At which pressure does the lattice parameter c of Li4MgGeO4 (C2/m) come to 5.57 Å, within 0.01 Å? This question is answered here with PET-OMat-S calculations in UPET. Only the settings 0, 2.5, 5 and 7.5 GPa were available for the runs.

Starting at 0 GPa, the calculation returns 5.70 Å.

It is known that pressure usually shortens the lattice parameters. As the current value was too high, this pointed towards 5 GPa, and that run returned 5.61 Å.

A linear estimate from the last two runs puts the target near 7.2 GPa, so I chose the nearest available setting, 7.5 GPa, where the result is 5.57 Å.

That is within the tolerance, so this run concluded the search.